**Finding the strain along [001] under uniaxial stress at which CoNiSi4 (P4/mmm) reaches a given minimum optical phonon frequency**

In this exercise we look for the strain along [001] under uniaxial stress at which CoNiSi4 (P4/mmm) has a minimum optical phonon frequency of 170.3 cm⁻¹, within 0.5 cm⁻¹. The calculations are done with PBE in VASP 6.6.1. In this exercise the calculations can be carried out only at the settings -2, -1, 0, +1 and +2 %, so the answer must be chosen from among these values.

We begin at 0 % and obtain 173.1 cm⁻¹. This is too high, and a single run does not tell us which way to go, so we make a second run at -1 %. It gives 170.4 cm⁻¹. This falls within the tolerance, and with it the search ends after two runs in all.